### Screening crystals of three elements by their Young's modulus

The task is to find, among 14 crystals of three elements, a crystal whose Young's modulus is 186.65 GPa, allowing a deviation of 10.00 GPa. We calculate the candidates one after another with PBEsol in VASP.

We start from earlier calculations, which provide the volume per atom of each candidate. The following table summarizes them.

| candidate | structure | volume per atom (Å³) |
|---|---|---|
| CuAsN2 | I-42d | 11.11 |
| YCu2Pb | Heusler | 18.44 |
| CrAlFe2 | Heusler | 10.95 |
| GePbO4 | Cmmm | 11.72 |
| Na6SeS2 | I4/mmm | 23.93 |
| LaIrSi3 | I4mm | 17.78 |
| Si3CO8 | Cmmm | 7.50 |
| Al3InP4 | P-43m | 21.57 |
| Mg4Te3S | Pm-3m | 23.86 |
| CsNbF6 | R-3 | 18.27 |
| Tl2WCl6 | Fm-3m | 25.13 |
| CuPtSb2 | P-3m1 | 19.84 |
| TaAlFe2 | Heusler | 12.48 |
| Ga2Se2S | Imm2 | 23.46 |

Among crystals of three elements, a larger volume per atom has mostly gone together with a lower Young's modulus in earlier results. This helps us decide which candidate to try next. We begin with Mg4Te3S. Its Young's modulus comes out as 88.36 GPa. The result lies below the target. We therefore turn to YCu2Pb, which has a smaller volume per atom of 18.44 Å³, and obtain 80.19 GPa. The result for YCu2Pb has moved away from the target, contrary to the rule of thumb. This shows that the volume per atom is not the only factor that matters. We are below the target, so we look for a smaller volume per atom. The choice falls on GePbO4, with 11.72 Å³, which gives 143.16 GPa. This is too low, so we next choose a crystal with a smaller volume per atom: CrAlFe2, whose volume per atom is 10.95 Å³. It gives 309.73 GPa. We are above the target, so we look for a larger volume per atom. The choice falls on CuAsN2, with 11.11 Å³, which gives 180.51 GPa. This crystal therefore meets the target of 186.65 GPa, and the search is complete. It took five runs.